### A search among crystals that contain carbon for a wanted elastic constant C13

We seek, among 12 crystals that contain carbon, a crystal with an elastic constant C13 of 126.54 GPa. A deviation of 4.00 GPa is accepted. Each candidate is calculated separately with PET-OMat-S, using UPET. The formation energy of each candidate is known from earlier calculations. The values are listed below.

```
candidate	formation energy (eV/atom)
In2CN (R-3m)	0.88
Zr2RuC (P6_3/mmc)	-0.49
VSi3C4 (P3m1)	-0.09
Nb2Cr2C3 (I4/mmm)	-0.09
Hf2NbMoC4 (R3m)	-0.64
Si4PbC5 (P3m1)	0.25
Nb2W2C3 (I4/mmm)	-0.20
VGaC2 (P3m1)	0.40
Nb3VWC5 (R3m)	-0.34
Ti3Ta3Al2C4 (P-3m1)	-0.74
VGeSnC (P3m1)	0.65
HfTiNb2C4 (R3m)	-0.74
```

Earlier results suggest a rule that holds for crystals that contain carbon. Where the formation energy is higher, the elastic constant C13 is mostly lower. We follow this rule in choosing candidates.

The search starts with Nb3VWC5, which gives 207.20 GPa. This is too high. The next candidate should have a higher formation energy. We take VGeSnC, with a formation energy of 0.65 eV/atom. It gives 82.77 GPa. The last two results define a straight line. It reaches the target at a formation energy of about 0.30 eV/atom. Among those left, Si4PbC5 is closest, at 0.25 eV/atom, and gives 58.01 GPa. The rule of thumb fails for Si4PbC5. Its result lies further from the target. So the formation energy is only a partial guide, and the search continues. To raise the result, the next crystal has a lower formation energy: Nb2W2C3, at -0.20 eV/atom. Its calculation gives 128.07 GPa. This is the crystal we were looking for.